MgVBiO5 (P2_1/c): density against biaxial strain in the (001) plane

Aim: find the biaxial strain in the (001) plane at which MgVBiO5 (P2_1/c) has a density of 5.350 g/cm³, within 0.007 g/cm³, using PBEsol in VASP 6.6.1. Runs are possible only at 0, +0.8, +1.6 and +2.4 %.

The search starts at 0 %, which gives 5.447 g/cm³. Stretching a crystal usually lowers its density. With the current value too high, the next setting is +0.8 %, which yields 5.398 g/cm³. The linear estimate from the last two runs is about +1.58 %, so the next run is at +1.6 %, the nearest setting: 5.351 g/cm³. The target, 5.350 g/cm³, is reached within tolerance, so the search ends here after three runs.